Searching crystals that contain cadmium for a crystal with the wanted density

The question is which of 13 crystals that contain cadmium has a density of 8.6 g/cm³, within 0.2 g/cm³. I calculate the density with PBEsol in Quantum ESPRESSO, one candidate at a time. I start from the known mean atomic mass of the candidates, listed here.

```
candidate           mean atomic mass (u)
MgCd2Hg3O6 (Cm)                    78.91
Ca3MgCdO5 (Imm2)                   33.69
CdZnS2 (P-6m2)                     60.48
Cd5HgS6 (Pm)                       79.58
LiCdAu6 (P4/mmm)                  162.65
HgCdTe2 (P3m1)                    142.05
Na2Cd2TeC (Pmm2)                   68.40
GaCd2AgO4 (Aem2)                   58.30
Mg2Cd2HgS5 (R3m)                   63.43
Al2Cd4AgIr (R3m)                  100.46
MgCdGe2O6 (R3)                     37.80
Ba2CdHgO4 (P4/mmm)                 81.46
CdGeP2 (Amm2)                      61.75
```

I let earlier results for crystals that contain cadmium guide the choice. In those, the density is mostly higher where the mean atomic mass is higher.

First comes MgCd2Hg3O6. Its density is 8.2 g/cm³.

Since the result lies below the target, I pick Ba2CdHgO4, whose mean atomic mass is higher at 81.46 u. It gives 6.7 g/cm³.

The result for Ba2CdHgO4 moves away from the target, against the rule of thumb, so the mean atomic mass is not all that counts. Since the result lies below the target, I pick Al2Cd4AgIr, whose mean atomic mass is higher at 100.46 u. It gives 8.7 g/cm³.

So the answer is Al2Cd4AgIr, with 8.7 g/cm³.